## Screening crystals of space group Cm for a given band gap

Target: a band gap of 1.3 eV, within 0.1 eV. Candidates: 10 crystals of space group Cm. Each is calculated in turn with TPSS in VASP. Geometries were not relaxed here. They were taken from a relaxation with r2SCAN.

Candidates and their known mean atomic mass:

```
candidate,mean atomic mass (u)
NbVMoO8,33.44
Si4PbC5,37.96
Nb2VN3,46.46
Ge7Sn3C2,74.05
WMoBiP3,96.95
TaNb3AsP3,78.44
Al5Ga3Sb8,82.38
Si4SnC5,29.11
Si7Ge3C2,36.54
Si4GeC5,24.50
```

For crystals of space group Cm, earlier results indicate that the band gap is mostly smaller where the mean atomic mass is higher. The search uses this to decide which candidate to try.

1. The first candidate is Ge7Sn3C2. Its band gap is 0.0 eV.
2. Below the target. A lower mean atomic mass is needed, so Si4GeC5 comes next, with 24.50 u. Its result is 1.3 eV.

This is the one that was looked for, with the target of 1.3 eV met.